## Finding the share of Al replaced by Ge at which AlSb (wurtzite) reaches a set distance to the site's neighbours

Target: a distance to the site's neighbours of 2.6890 Å, within 0.0020 Å, for AlSb (wurtzite). Setting varied: share of Al replaced by Ge. Method: MACE-MPA-0 in MACE 0.3.16. Calculations are available only at 0, 5.56, 12.5 and 25 %.

The first run, at 12.5 %, gives 2.7259 Å. One run cannot show the direction for a value above the target. A run at 5.56 % is added and gives 2.7184 Å.

Still short of the target after a step in the right direction. Going on to 0 % gives 2.6891 Å. The result lies close enough to 2.6890 Å, within the tolerance, and the search is complete.